# Finding the share of S replaced by Se that gives Sb4Te3S3 (Cm) a chosen volume per atom

For Sb4Te3S3 (Cm), which share of S replaced by Se gives a volume per atom of 28.904 Å³, within 0.060 Å³? We answer this with calculations in the unnamed code, using PBE+D3(BJ). Runs are possible at 0, 33.3, 66.7, 83.3 and 100 % and at no other settings.

At 66.7 %, the starting point, the result is 28.641 Å³. This is below the target. With only one result, the direction is not yet known, so a second run at 100 % is needed. It yields 29.079 Å³. A linear estimate from the last two runs puts the target at roughly 87 %. We therefore run at 83.3 %, the closest available setting, and obtain 28.876 Å³. The result falls within the tolerance, so no further runs are needed. In all, three runs were made.